Among 10 crystals that contain cadmium, which reaches a transverse speed of sound of 1.591 km/s to within 0.050 km/s? MACE calculations with MACE-MPA-0, one candidate at a time, will tell.

The candidates and their known mean atomic mass:

| candidate | structure | mean atomic mass (u) |
|---|---|---|
| Cd3Ni2Ag2Sn3 | Pm | 102.65 |
| Mg3Zn4CdTe8 | Pm | 91.73 |
| Ca3In3CdPb | R-3m | 98.04 |
| CdCu2SnSeS3 | Cm | 66.67 |
| Mg2Zn3CdO6 | C2 | 37.76 |
| Sc2CdSi2O8 | P-3c1 | 29.73 |
| MgCd4Te4S | Cm | 101.64 |
| Cd7Se2S5 | R3m | 78.94 |
| ZnGaIn3CdO8 | R3m | 51.43 |
| VInCd2O6 | C2/m | 48.66 |

Guide for the choice: in earlier results for crystals that contain cadmium, the transverse speed of sound was mostly lower where the mean atomic mass was higher.

The first candidate is Mg3Zn4CdTe8, with a transverse speed of sound of 1.848 km/s. Since that is too high, Cd3Ni2Ag2Sn3, with a higher mean atomic mass of 102.65 u, is next. Result: 1.559 km/s. It meets the target 1.591 km/s, and the search ends with this crystal.